Biaxial strain in the (0001) plane as a handle on the volume per atom of ZrHfSe3S (P3m1)

Let's find, for ZrHfSe3S (P3m1), the biaxial strain in the (0001) plane at which the volume per atom is 23.729 Å³, allowing 0.060 Å³ either way. The calculations are done with PBE+D3(BJ) in GPAW 26.7.0. The runs available to us cover -1.5, -0.75, 0, +0.75 and +1.5 %, and nothing in between.

First we try +1.5 %, which gives 24.164 Å³. Here is the reasoning. The value is too high, and stretching a crystal usually gives it more volume. Following that, we pick 0 % and get 23.603 Å³. Since 0 % and +1.5 % fall on opposite sides of the target, +0.75 %, which sits between them, is next. It gives 23.885 Å³. That leaves us with no match. The neighbours 0 % and +0.75 % straddle 23.729 Å³ without either meeting the tolerance. Closest is 0 %, with 23.603 Å³. If we just draw a straight line between their results, it reaches 23.729 Å³ around +0.34 %.